**Isotropic strain required for a chosen volume per atom in CuI (zinc blende)**

At what isotropic strain does the volume per atom of CuI (zinc blende) reach 24.82 Å³, within 0.10 Å³? We answer this with LDA calculations in the unnamed code. Only -2, -1.5, -1, -0.5, 0, +0.5, +1.5, +2, +2.5 and +3 % can be used as settings for the runs.

The run at +0.5 % comes out at 25.56 Å³. Because a stretched lattice has more volume per atom, a result that is too high calls for a move towards −0.5 %. That run gives 24.80 Å³. Close enough to 24.82 Å³, so the search is complete.